## Target minimum direct gap for MgGeO3 (Cmcm): search over biaxial strain in the (010) plane

At which biaxial strain in the (010) plane does the minimum direct gap of MgGeO3 (Cmcm) come to 6.721 eV, within 0.050 eV? Calculations with DD-RSH-CAM in the unnamed plane-wave code are used to answer this. Structural relaxation preceded these calculations and was carried out with r2SCAN. Calculations are available only at the following settings: -2, -1, 0, +1 and +2 %.

Run 1 is made at 0 % and gives 6.504 eV. This is below the target, and a single run does not show which way to go, so a second run is made at -2 %. It gives 6.969 eV. The linear estimate from the last two runs is about -0.9 %. The run is made at -1 %, the nearest available setting, and gives 6.744 eV. This is within the tolerance, and the search was stopped after three runs.